## How I picked one of the films with (11-20) faces for its surface energy

I wanted to find, among 9 films with (11-20) faces, one with a surface energy of 1.63 J/m² give or take 0.05 J/m². Each candidate was calculated in turn with PET-MAD-S 1.6 in UPET 0.3.1. The table below lists the mean nearest-neighbour distance of every candidate, as known from earlier calculations.

| candidate | crystal structure | film | mean nearest-neighbour distance (Å) |
|---|---|---|---|
| RhF3(11-20) | R-3c | 9.8 Å | 1.95 |
| ZnHgSe2(11-20) | P3m1 | 8.3 Å | 2.46 |
| HfMoN2(11-20) | P-6m2 | 3.6 Å | 2.02 |
| AgBr(11-20) | wurtzite | 13.1 Å | 2.63 |
| AlInTeC(11-20) | R3m | 5.8 Å | 2.15 |
| Sr2N(11-20) | R-3m | 5.8 Å | 2.37 |
| Pb3TeSeS(11-20) | P3m1 | 4.4 Å | 2.80 |
| Cd3Hg2Se2S3(11-20) | R3m | 8.6 Å | 2.51 |
| Sn2SeS(11-20) | R-3m | 8.3 Å | 2.67 |

In earlier results for films with (11-20) faces, the ones with a larger mean nearest-neighbour distance mostly had a lower surface energy, which is what I used here. I began with Sn2SeS(11-20). Its surface energy comes out at 0.12 J/m². The value is too low, so HfMoN2(11-20) is tried next for its smaller mean nearest-neighbour distance of 2.02 Å. It gives 1.62 J/m². This crystal is the one I was searching for.